## Finding the share of Cd replaced by Zn at which Cd3Se2S (R3) reaches a target formation energy

We want a formation energy of -0.655 eV/atom for Cd3Se2S (R3), within 0.005 eV/atom. The setting to change is the share of Cd replaced by Zn. All runs are MACE-MPA-0 calculations in MACE. The available settings are 0, 16.7, 66.7, 83.3 and 100 %. Runs at any other setting are not possible.

Our first calculation is at 66.7 %. It yields -0.699 eV/atom. This lies below the target. A second run at 83.3 % shows the direction. It gives -0.712 eV/atom. A straight line through the last two runs reaches the target at about 11 %. The nearest available setting is 16.7 %. It gives -0.655 eV/atom. The result lies within the tolerance of the target value. We stop.